The goal is the strain along [11-20] under uniaxial stress at which Bi2Te2S (R-3m) has a mean nearest-neighbour distance of 2.9916 Å, to within 0.0008 Å. Runs use LDA in SIESTA 5.4.2. The calculations can be run at -3, -2, -1 and 0 % and at no other settings.

The search begins at 0 %, with a result of 3.0020 Å. Stretching a crystal usually moves its atoms apart. With the value so far too high, the search continues at −2 %, which yields 2.9911 Å. The search ends at −2 % with 2.9911 Å, matching 2.9916 Å, after two runs.